## Tuning the minimum direct gap of MgGe2PbN4 (Cm) by adjusting the pressure

The question here is at which pressure the minimum direct gap of MgGe2PbN4 (Cm) reaches 2.399 eV, within 0.006 eV. We answer it with HSE06@PBE calculations in GPAW 26.7.0. The crystal structures used here had been relaxed beforehand with PBE. The calculations are restricted to the following settings: 0, 2.5, 5, 7.5 and 10 GPa.

We begin at 0 GPa, which yields 2.472 eV. With the first run at the extreme setting and its value too high, there is no room to move outward. The search proceeds with 2.5 GPa and obtains 2.431 eV. Based on a linear estimate through the last two runs, the target should lie at about 4.5 GPa. At 5 GPa, the nearest available setting, the result is 2.395 eV. The search is therefore complete after three runs.

The table below lists all runs described above, in the order in which they were made.

| pressure (GPa) | minimum direct gap (eV) |
|---|---|
| 0 | 2.472 |
| 2.5 | 2.431 |
| 5 | 2.395 |